We search 14 crystals that contain magnesium for a formation energy of -2.010 eV/atom, within 0.100 eV/atom. Each candidate is calculated in turn with SevenNet-l3i5 in SevenNet 0.13.0.

The volume per atom of each candidate is known from earlier calculations:

```
candidate	volume per atom (Å³)
Mg2Cd2TeSe3 (Pmm2)	30.033
Mg3Sb2 (Pn-3m)	29.927
Mg2SiSnO6 (Cm)	12.119
MgZnAgSi (F-43m)	16.907
MgZnCd2Te4 (P3m1)	34.290
Mg2CdO3 (Immm)	11.088
MgZn2O3 (C2)	12.343
MgIn2N2 (R-3m)	14.946
Mg3ZnSe4 (P4/mmm)	20.565
Y6MgAg (P-6m2)	29.166
MgZn2CdO4 (P1)	13.411
La2MgTiO6 (R-3)	12.431
KMgF3 (cubic perovskite)	13.308
MgScAg2 (Heusler)	19.475
```

For crystals that contain magnesium, a larger volume per atom mostly goes with a higher formation energy. The choice of candidate follows this.

1. First candidate: MgZn2O3. Result: -1.829 eV/atom.
2. The value is above the target, so we pick a smaller volume per atom. Mg2CdO3 has 11.088 Å³ and gives -2.070 eV/atom.

This is the crystal sought. The search ends after two runs.